## Screening crystals of space group Pmmm for a target density

Using VASP with r2SCAN, the density is calculated for one of 12 crystals of space group Pmmm after another, until one comes within 0.20 g/cm³ of 5.09 g/cm³. To guide the choice, the mean atomic mass is known for all candidates:

| candidate | mean atomic mass (u) |
|---|---|
| Ge3SnTe2Se2 | 93.7 |
| Ta3Si5 | 85.4 |
| MoTe3O12 | 41.9 |
| Ta3AgPtW3 | 174.7 |
| YScAl2N4 | 30.5 |
| Ca3MgO4 | 26.1 |
| Mg2Co3Ni3C2 | 42.6 |
| ZrVPd2Si4 | 58.4 |
| YSc5N6 | 33.1 |
| Na3InO2 | 36.0 |
| Pb4SeS3 | 125.5 |
| Ti2VMoSi4 | 44.4 |

Earlier results for crystals of space group Pmmm show that those with a higher mean atomic mass mostly have a higher density, which helps guide the choice.

First up is Ge3SnTe2Se2, with a result of 6.03 g/cm³. Too high. Moving to a lower mean atomic mass, the next choice is Ta3Si5 (85.4 u), which yields 9.31 g/cm³. This does not follow the rule of thumb: Ta3Si5 moves away from the target. Other factors besides the mean atomic mass play a part, so more candidates are tried. To bring the value down, a crystal with a lower mean atomic mass is needed. YSc5N6, with a mean atomic mass of 33.1 u, gives 4.58 g/cm³. From a straight line through the last two points, the target corresponds to a mean atomic mass of roughly 38.7 u. Among the remaining crystals, Na3InO2 with 36.0 u comes closest. It gives 3.52 g/cm³. The result for Na3InO2 moved away from the target, against the rule of thumb, so the mean atomic mass is not all that counts. The search goes on. Since the result is below the target, a crystal with a higher mean atomic mass comes next. ZrVPd2Si4, at 58.4 u, gives 6.70 g/cm³. A straight line through the last two results puts the target at a mean atomic mass of about 47.1 u. Of the candidates left, Ti2VMoSi4 comes nearest, at 44.4 u, and gives 5.25 g/cm³. The result falls within the tolerance, so this crystal is the answer and no more candidates need checking.